Search over the strain along [1-100] under uniaxial stress for TiS (NiAs type), target density 4.708 g/cm³, tolerance 0.004 g/cm³. Method PBEsol, program CP2K. Runs can be set up at -3.6, -2.4, -1.2 and 0 %. Intermediate settings are not possible.

Starting at -2.4 %, the result is 4.681 g/cm³. So far the value is too low. The next run uses -3.6 %, chosen because stretching a crystal usually lowers its density. It gives 4.710 g/cm³. The target was 4.708 g/cm³, and this result is within tolerance. Done.